## Finding the biaxial strain in the (001) plane that gives Sn2SeS (Pmm2) a prescribed volume per atom

For Sn2SeS (Pmm2), the volume per atom depends on the biaxial strain in the (001) plane. The aim is to find the setting that gives 25.896 Å³ within a tolerance of 0.050 Å³, and r2SCAN+SOC calculations in VASP are used for this. The settings at which a calculation may be performed are restricted to -2, -1, 0, +1 and +2 %.

A starting value of 26.315 Å³ is obtained at 0 %. The next setting is fixed by the observation that stretching a crystal usually gives it more volume. As the present value is too high, the run is made at -2 %. It gives 25.785 Å³. The target is bracketed by the runs at -2 % and 0 %. At -1 %, which lies in between, a value of 26.045 Å³ is obtained. The target of 25.896 Å³ cannot be met with the available settings. It falls between the results for the adjacent settings -2 % and -1 %, neither of which is close enough. The setting -2 % is the nearest, with 25.785 Å³. By straight-line interpolation, the target would be reached at about -1.6 %.